## Finding a crystal among crystals of space group P4/mmm that contain chlorine that has the wanted effective electron mass

We looked for a crystal with an effective electron mass of 0.21 mₑ, give or take 0.03 mₑ, among 14 crystals of space group P4/mmm that contain chlorine. Candidates were calculated one by one with PBEsol in VASP 6.6.1. The band gap of every candidate is already known from earlier calculations:

| candidate | band gap (eV) |
|---|---|
| BaNa4S2Cl2 | 2.224 |
| Cs2SnPbBrCl5 | 0.855 |
| Cs4TiSnCl12 | 2.318 |
| NaInICl | 0.807 |
| RbBr2Cl | 1.599 |
| K2ClF | 5.090 |
| CsNaPb2Cl6 | 1.868 |
| Li4BN2Cl | 2.439 |
| CsTlSn2Cl6 | 0.548 |
| CsKPb2Cl6 | 1.839 |
| Rb2LiInCl6 | 1.151 |
| Li4BrCl3 | 3.265 |
| CsKSn2Cl6 | 0.538 |
| CsRbPb2Cl6 | 1.834 |

The choice is guided by earlier results for crystals of space group P4/mmm that contain chlorine, where the effective electron mass is mostly larger when the band gap is larger.

1. First up is K2ClF. Its effective electron mass comes out at 0.50 mₑ.
2. Too high. We move to a smaller band gap and try Li4BrCl3 (3.265 eV), which gives 0.42 mₑ.
3. The result is above the target, so the next candidate should have a smaller band gap. Li4BN2Cl, with 2.439 eV, comes out at 0.93 mₑ.
4. The rule of thumb fails for Li4BN2Cl, whose result is further from the target. So the band gap alone isn't enough, and the search continues. Since that is too high, we pick Rb2LiInCl6, whose band gap is smaller at 1.151 eV. Its result is 0.60 mₑ.
5. Since that is too high, we pick CsTlSn2Cl6, whose band gap is smaller at 0.548 eV. Its result is 0.14 mₑ.
6. The result is below the target, so the next candidate should have a larger band gap. NaInICl, with 0.807 eV, comes out at 0.19 mₑ.

That matches the target of 0.21 mₑ, so the search ends here.